We determine, with PBE calculations in CP2K 2026.2, the biaxial strain in the (001) plane that brings the effective electron mass of MgZr2O5 (Cmcm) to 1.381 mₑ within 0.020 mₑ. Before these calculations, all structures had been relaxed with PBEsol. The available settings are limited to -1.5, -0.75, 0, +0.75 and +1.5 %.

At 0 %, the first run yields 1.477 mₑ. The result is too high. With only one point the direction is unknown, so the next run is at +1.5 %, giving 1.687 mₑ. From a linear estimate through the last two points, the target lies at about -0.69 %. The run at the nearest available setting, -0.75 %, gives 1.388 mₑ. The result lies within the tolerance, so the search stops here.

Each run described above appears in the table below, in the order in which it was made.

| strain (%) | electron mass (mₑ) |
|---|---|
| 0 | 1.477 |
| 1.5 | 1.687 |
| -0.75 | 1.388 |